For Ba2TaBiO6 (P4/mmm), the task is to tune the pressure until the lattice parameter c is 8.39 Å to within 0.02 Å. The calculations were done with LDA in VASP 6.6.1. The calculations can only be done at 0, 4, 8 and 16 GPa. Any answer has to come from that set.

The first run, at 0 GPa, gives 8.53 Å. As the value is too high and pressure usually shortens the lattice parameters, the search shifts to 4 GPa. That run gave 8.44 Å. Going by a straight line through the previous two points, the target should be near 6.2 GPa. At 8 GPa, the nearest setting on offer, the result is 8.36 Å. So the search ends without a match. The results for 4 GPa and 8 GPa bracket 8.39 Å, but both are outside the tolerance. The nearest is 8 GPa at 8.36 Å, and a linear interpolation suggests the target would be reached at about 6.5 GPa.